Finding the thickness of a film with (100) faces at which the density of states near the Fermi level of Hf3Ge2 (P4/mbm) is 1.12 states/eV per atom, within 0.03 states/eV per atom, took several PBEsol calculations in the unnamed plane-wave code, which I describe below. Runs are possible only at 3.5, 7.1, 10.6 and 14.2 Å, so that is the set of settings to choose from.

To begin with I tried 14.2 Å, which gave 0.81 states/eV per atom.

With the first run at the very end of the range and its value too low, there was just one direction left to go. 10.6 Å came next and gave 0.88 states/eV per atom.

The change was in the right direction, only too small, so I moved further to 3.5 Å. That gave 1.39 states/eV per atom.

Because the target falls between the values at 3.5 Å and 10.6 Å, the obvious next setting was 7.1 Å, which gave 1.11 states/eV per atom.

This run, at 7.1 Å, gave 1.11 states/eV per atom, which is close enough to 1.12 states/eV per atom, and so four runs were enough.